This search concerns Al4CuRh (I422): which strain along [001] under uniaxial stress gives a volume per atom of 15.211 Å³, within 0.010 Å³? Each run is a PBEsol calculation in GPAW. We can only run the calculations at 0, +1.2, +2.4 and +3.6 %.

We start at 0 % and get 14.967 Å³. Our value is too low, and stretching a crystal usually gives it more volume. The search therefore moves to +2.4 %, where we get 15.132 Å³. The linear estimate from the last two runs puts the target near +3.5 %. We run at +3.6 %, the closest setting available, and get 15.213 Å³. The result matches the target within the tolerance, so we stop here.

All runs so far are collected in the following table, in chronological order.

| strain (%) | volume per atom (Å³) |
|---|---|
| 0 | 14.967 |
| 2.4 | 15.132 |
| 3.6 | 15.213 |